We want to know at what biaxial strain in the plane normal to [111] the volume per atom of Li2Se (antifluorite) comes to 17.41 Å³, give or take 0.04 Å³. To find out, we run PBEsol in the unnamed code. The available settings are -2.5, -1.67, -1.25, -0.83, -0.42, 0, +0.42, +0.83, +1.25, +1.67 and +2.08 %. Nothing in between can be computed.

The first setting is +1.67 %, which gives 17.97 Å³. The result so far is too high. Since stretching a crystal usually gives it more volume, the next run uses −0.42 %, which gives 17.40 Å³. That falls within the tolerance, so the search is finished.